Using PBEsol in VASP 6.6.1, we look for the share of Al replaced by Sc at which AlN (wurtzite) has a band gap of 2.9 eV, give or take 0.2 eV. We can only run the calculation at 0, 33.3, 50, 83.3 and 100 %.

Our first run is at 0 % and gives 4.1 eV. A first run at the outermost setting gave a value that was too high. The only way to go from there is toward the other end, so we tried 33.3 % next and got 2.8 eV.

That falls within the tolerance, which finishes the search after two runs. For reference, interpolation between the runs gives about 30.7 % for exactly 2.9 eV.